One candidate at a time, PET-MAD-S 1.6 calculations in UPET 0.3.1 give the basal-plane lattice thermal conductivity at 300 K of 14 crystals of three elements, until one reaches 34.39 W/(m K) within 2.00 W/(m K).

Earlier calculations give the Debye temperature of each candidate, listed below.

| candidate | structure | elastic Debye temperature (K) |
|---|---|---|
| InAlSb2 | R3m | 222.24 |
| AlInAs2 | P-4m2 | 289.72 |
| AlB2N3 | I-4m2 | 1384.44 |
| Al2GaP3 | I-4m2 | 488.53 |
| Zr3Ge3N8 | R-3m | 531.31 |
| BaLiBi | P-6m2 | 186.02 |
| GaIn5P6 | P3m1 | 302.91 |
| Zr2N2O | I4/mmm | 389.54 |
| GaCuSe2 | I-42d | 267.32 |
| In5Sb3P2 | R3m | 215.75 |
| RbSnAs | P6_3mc | 187.59 |
| Al4Sb3As | R3m | 295.39 |
| BaCd2As2 | P-3m1 | 231.51 |
| ScGaN2 | P3m1 | 520.06 |

Among crystals of three elements, a higher Debye temperature mostly goes with a higher basal-plane lattice thermal conductivity at 300 K, according to earlier results. This guides the choice of candidates. The first candidate is InAlSb2, with a basal-plane lattice thermal conductivity at 300 K of 15.40 W/(m K). The result is too low, so the next candidate has a higher Debye temperature: GaIn5P6, with 302.91 K. It gives 40.75 W/(m K). Drawing a straight line through the last two results places the target near a Debye temperature of 282.67 K. Next is AlInAs2 (289.72 K), which gives 27.78 W/(m K). To raise the result, the search moves to a higher Debye temperature, choosing Al4Sb3As (295.39 K). Its result is 33.97 W/(m K). This crystal meets the target of 34.39 W/(m K), found after four runs.